# The volume per atom of AlIn3Cu4O8 (P2/m) and the pressure that delivers it

We set out to find which pressure gives AlIn3Cu4O8 (P2/m) a volume per atom of 12.723 Å³, within 0.030 Å³, by calculating with PBEsol in VASP 6.6.1. The choice is limited, as the calculations can be carried out only at 0, 2, 4 and 6 GPa.

The opening run is made at 6 GPa and returns 12.203 Å³. So far the value is too low. Since pressure lowers the volume per atom, the next setting to try is 2 GPa, which gives 12.534 Å³.

On a straight line through the last two points, the target falls at about -0.3 GPa. The closest setting we can use is 0 GPa, and it yields 12.716 Å³. The result is within the tolerance, so the search finishes after three runs.